Finding the share of Zr replaced by Hf that gives ZrSe2 (Pca2_1) a target lattice parameter b

At which share of Zr replaced by Hf does the lattice parameter b of ZrSe2 (Pca2_1) come to 6.3251 Å, within 0.0020 Å? To answer this, PBEsol calculations are run in GPAW 26.7.0 at several settings. Runs are available only at the following settings: 0, 25, 50, 75 and 100 %.

At 100 %, the first calculation gives 6.2923 Å. Because the first run was made at an extreme setting and came out too low, every remaining choice lies on one side of it. The workflow therefore moves to 50 %, and this run returns 6.3076 Å.

Since the result moved toward the target but fell short, the next setting is 0 %, further in the same direction. It gives 6.3253 Å. This result is within the tolerance, so the search ends here. An interpolation between the runs puts the point of exactly 6.3251 Å at about 0.6 %.